## Finding a crystal with the right electron affinity among films with (11-20) faces

Among 8 films with (11-20) faces, which one has an electron affinity of 4.0 eV, within 0.1 eV? We calculate the electron affinity one candidate at a time with PBEsol in SIESTA 5.4.2. To start with, this is the band gap of each candidate from earlier calculations:

\begin{tabular}{lrrr}
\hline
candidate & crystal structure & film & band gap (eV) \\
\hline
GaBN2(11-20) & R3m & 5.8 Å & 2.16 \\
Li4BrCl3(11-20) & R-3m & 7.4 Å & 4.89 \\
Cs3BrCl2(11-20) & P-3m1 & 9.9 Å & 4.37 \\
Al2BiAs(11-20) & R3m & 4.3 Å & 1.54 \\
ZnCdSeS(11-20) & R3m & 8.1 Å & 2.03 \\
Si3C(11-20) & R3m & 3.4 Å & 0.61 \\
Zn4Se3S(11-20) & R3m & 9.8 Å & 2.25 \\
SiGeSn2(11-20) & P3m1 & 8.6 Å, H-capped & 0.98 \\
\hline
\end{tabular}

So, going by earlier results for films with (11-20) faces, a larger band gap mostly means a smaller electron affinity, and that is how the candidate is chosen.

Beginning with GaBN2(11-20), we get an electron affinity of 3.2 eV. Since that is too low, SiGeSn2(11-20), with a smaller band gap of 0.98 eV, is next. Result: 3.5 eV. We're below the target, so we pick Si3C(11-20), whose band gap of 0.61 eV is smaller. That gives 4.4 eV. If you put the results up on the board next to the rule that guided the search, they say the band gap of the crystal we are looking for ought to lie between 0.61 eV and 0.98 eV. When we check the candidates we have not tried yet, though, none of them lands in that range. The nearest result was 4.4 eV, which came from Si3C(11-20).